Effect of biaxial strain in the (0001) plane on the density of states near the Fermi level of Zn3TlAs2P (P-6m2)

The biaxial strain in the (0001) plane is varied until the calculated density of states near the Fermi level of Zn3TlAs2P (P-6m2) comes within 0.01 states/eV per atom of 0.48 states/eV per atom. All runs use optB88-vdW in CP2K. No settings other than -1, -0.5, 0, +0.5 and +1 % are accessible to calculation.

Starting at -1 %, the calculation gives 0.41 states/eV per atom. The value from the first run was too low, and that run already used an extreme setting. So the search can only go one way. -0.5 % comes next and gives 0.44 states/eV per atom.

Drawing a straight line through the two latest results gives about +0.17 % for the target. The run is made at 0 %, the nearest available setting, and yields 0.48 states/eV per atom. This satisfies the tolerance. In total the search comprised three runs.